### Searching among crystals of three elements for a given Young's modulus

There are 9 crystals of three elements to choose from. We want one whose Young's modulus is 130 GPa, within 8 GPa, and we calculate one candidate at a time with PBEsol in VASP. We start from values found in earlier calculations. The following table gives the mean nearest-neighbour distance for each candidate.

```
candidate  structure  mean nearest-neighbour distance (Å)
Al3Rh2Ru      P4/mmm                                 2.56
HfWTe8          P422                                 2.84
RbK3Br4        Pm-3m                                 3.32
ZrZn2Ga       P4/mmm                                 2.80
TiAlN2         P-4m2                                 1.93
La4SbP3        Pm-3m                                 3.05
Al4Sb3P         Pmm2                                 2.53
BaTiTe3         P3m1                                 2.93
RbMgBi        P4/nmm                                 3.24
```

For crystals of three elements, earlier results suggest a pattern. Where the mean nearest-neighbour distance is larger, the Young's modulus is mostly lower. We let this guide the search. Our first calculation is for HfWTe8. The Young's modulus is 56 GPa. Too low. To bring the value up, we move to a smaller mean nearest-neighbour distance. The next candidate is Al4Sb3P with 2.53 Å, and it gives 81 GPa. The result falls short of the target. So we look for a smaller mean nearest-neighbour distance and take TiAlN2, with 1.93 Å. Its result is 220 GPa. Let us take stock. The results so far, combined with the rule that guided our choices, say that the crystal we seek should have a mean nearest-neighbour distance between 1.93 Å and 2.53 Å. Checking the list of untried candidates, we find none in this range. The search therefore ends without a find. For comparison, the closest value seen across three runs was 81 GPa, for Al4Sb3P.